In this section I try to find which of 14 crystals that contain iron has a net spin moment per atom of 0.745 μB to within 0.050 μB, calculating the net spin moment per atom of one candidate after another with r2SCAN in GPAW 26.7.0. All calculations were done on structures that had previously been relaxed with PBEsol. Earlier calculations provide the density of states near the Fermi level of all the candidates, and these values are collected in the following table.

| candidate | structure | DOS within 0.2 eV of the Fermi level (states/eV per atom) |
|---|---|---|
| SrFeO3 | cubic perovskite | 0.2 |
| MnFe2Ge | Heusler | 0.9 |
| FeNiPdPt | P4/mmm | 0.6 |
| BaLaFe2O6 | Fm-3m | 0.2 |
| BaYFeCuO5 | P4mm | 0.1 |
| FeCoNi | Pmm2 | 0.6 |
| In2Fe4Co | R-3m | 0.6 |
| FeCoPt2 | Heusler | 0.7 |
| Al2Fe4Co | R-3m | 0.6 |
| Fe2ReSi | Heusler | 0.6 |
| Fe2CoPt | I4/mmm | 0.9 |
| FeNi | CsCl type | 1.3 |
| Fe2CoPd | I4/mmm | 0.8 |
| GaFe3 | Cu3Au type | 0.4 |

Earlier results for crystals that contain iron show that those with a higher density of states near the Fermi level mostly also have a larger net spin moment per atom, and this trend was used to guide the choice of candidates.

1. The search begins with FeNi, for which the calculation gives 1.893 μB.
2. As this is too high, a crystal with a lower density of states near the Fermi level was needed, so FeNiPdPt (density of states near the Fermi level of 0.6 states/eV per atom) came next and gave 1.196 μB.
3. According to a straight line through the last two results, a density of states near the Fermi level of about 0.1 states/eV per atom should meet the target. The closest of the remaining crystals is BaYFeCuO5, with 0.1 states/eV per atom, which gives 0.532 μB.
4. This is too low, so the next candidate should have a higher density of states near the Fermi level: SrFeO3, with a density of states near the Fermi level of 0.2 states/eV per atom, which gives 0.763 μB.

This value is sufficiently close to the target, so this crystal is the one the search was aiming for.